This memo sets out a search for the strain along [001] under uniaxial stress giving MgPbO2 (P4/nmm) an electronic permittivity of 4.501 within 0.006, using PBEsol calculations in VASP. For this study, calculations are possible at -1.6, -0.8, 0, +0.8 and +1.6 % and at no other setting.

We began at 0 %, which gives 4.441.

The value is below the target. With only one point the direction is unknown, so we tried −0.8 %, which gives 4.472.

A straight line through the last two runs suggests −1.55 %. The nearest setting that can be used is −1.6 %, giving 4.504.

The result is within tolerance of the target of 4.501, and the search closes here.

For reference, all runs are tabulated below in chronological order.

```
strain (%)  electronic relative permittivity
0                                      4.441
−0.8                                   4.472
−1.6                                   4.504
```